Finding the pressure that gives SiC (wurtzite) a chosen maximum zone-centre phonon frequency without LO shift

For SiC (wurtzite), we look for the pressure at which the maximum zone-centre phonon frequency without LO shift equals 1018 cm⁻¹ within 2 cm⁻¹. Each run uses Vashishta in LAMMPS 22 Jul 2025. Our calculations admit no settings other than 0, 1.5, 3 and 6 GPa.

At 0 GPa, the starting point, the calculation yields 1009 cm⁻¹. An extreme setting starts the search, and its result falls short of the target. This leaves candidates on one side only. Among them, 1.5 GPa comes next and gives 1019 cm⁻¹. This lies within the tolerance, and the search ends after two runs.